Selecting from crystals that contain selenium by Grüneisen parameter

The task is to find, among 14 crystals that contain selenium, one whose Grüneisen parameter is 0.557 within 0.040. Calculations use PBEsol in VASP, one crystal at a time.

Known Debye temperature of the candidates, from earlier calculations, is listed below.

| candidate | structure | elastic Debye temperature (K) |
|---|---|---|
| Zn2TeSe | R3m | 244.1 |
| GePbTeSe | R3m | 212.6 |
| FeSe2 | Pnnm | 486.3 |
| BeCd2Se3 | I-4m2 | 227.1 |
| Cd2TeSe | Cm | 165.9 |
| TlCu2Se2 | I4/mmm | 192.2 |
| Zn3HgSe4 | P-43m | 225.9 |
| K2Se | antifluorite | 192.3 |
| GeSnSeS | R3m | 273.6 |
| SrCa3Se4 | Pm-3m | 313.1 |
| MgZnSe2 | P3m1 | 245.6 |
| ZnHgSe2 | R3m | 190.0 |
| SrSe | rock salt | 267.1 |
| CdHgTeSe | R3m | 152.2 |

Earlier results show a pattern for crystals that contain selenium. Those with a higher Debye temperature mostly also have a larger Grüneisen parameter, which guides the next pick.

For Zn2TeSe, the first candidate, the result is 0.897.

That is too high, so a crystal with a lower Debye temperature is next: ZnHgSe2, at 190.0 K. It gives 0.569.

With this result the search is complete: this crystal meets 0.557.